We look for a crystal among 11 crystals of space group R3m that contain phosphorus whose elastic constant C33 is 320.8 GPa, to within 9.0 GPa. Candidates are calculated one by one with PET-MAD-S 1.6 in UPET.

For each candidate, the volume per atom from earlier calculations is as follows.

```json
[
  {"candidate": "AlB4As2P3", "volume per atom (Å³)": 13.996},
  {"candidate": "Ga5SbAsP3", "volume per atom (Å³)": 22.328},
  {"candidate": "Al7As6P", "volume per atom (Å³)": 22.565},
  {"candidate": "In5Sb2As2P", "volume per atom (Å³)": 30.341},
  {"candidate": "Cd2PI", "volume per atom (Å³)": 31.750},
  {"candidate": "In5SbAsP3", "volume per atom (Å³)": 27.919},
  {"candidate": "Ag4PbP10", "volume per atom (Å³)": 21.403},
  {"candidate": "In5As2P3", "volume per atom (Å³)": 26.772},
  {"candidate": "GaIn4Sb2P3", "volume per atom (Å³)": 28.117},
  {"candidate": "Al5SbAsP3", "volume per atom (Å³)": 22.619},
  {"candidate": "B5As2P2N", "volume per atom (Å³)": 11.357}
]
```

In earlier results for crystals of space group R3m that contain phosphorus, the elastic constant C33 was mostly lower when the volume per atom was larger. The next candidate is chosen with this in mind.

We start with B5As2P2N. Its elastic constant C33 is 440.1 GPa. The result lies above the target, so the search moves to a larger volume per atom. Ag4PbP10, at 21.403 Å³, gives 130.0 GPa. A straight line through the two latest results meets the target at a volume per atom of about 15.222 Å³, so the next candidate is AlB4As2P3, at 13.996 Å³. It yields 319.3 GPa. This crystal is the one the search was for. It took three runs to find it.